The task is to find, among 12 crystals that contain vanadium, one with a formation energy of -1.36 eV/atom, within 0.06 eV/atom. Candidates are calculated one by one with PBEsol in Quantum ESPRESSO. For each candidate, the volume per atom is known from earlier calculations. The table shows these values.

```
candidate,structure,volume per atom (Å³)
VMnSb2,P-3m1,19.2
VCr3Si4,R3,12.0
VMoN2,P4/mmm,9.3
ZrVN2,Imm2,10.3
ZrV4N5,R-3m,9.1
BaSrZrVO6,F-43m,12.9
NbVMo,I4mm,15.2
Zr2HfV2N5,R-3m,10.4
VMn2Si,Heusler,11.0
V4MoSi3,I4/mcm,13.0
Ta2VN3,R32,9.9
NbV2WS8,Imm2,17.9
```

For crystals that contain vanadium, volume per atom and formation energy mostly rise together in earlier results. A larger volume per atom thus points to a higher formation energy. This rule is limited to crystals that contain vanadium.

1. NbV2WS8 is calculated first and gives -0.79 eV/atom.
2. This is too high. The next candidate should have a smaller volume per atom. V4MoSi3, at 13.0 Å³, gives -0.58 eV/atom.
3. Contrary to the rule of thumb, V4MoSi3 moved the result away from the target. The volume per atom does not account for everything. More candidates follow. Since the result is too high, the next choice is ZrVN2, with a smaller volume per atom of 10.3 Å³. The calculation gives -1.33 eV/atom.

Its result lies within the tolerance of the target value, -1.36 eV/atom. This crystal is the one sought.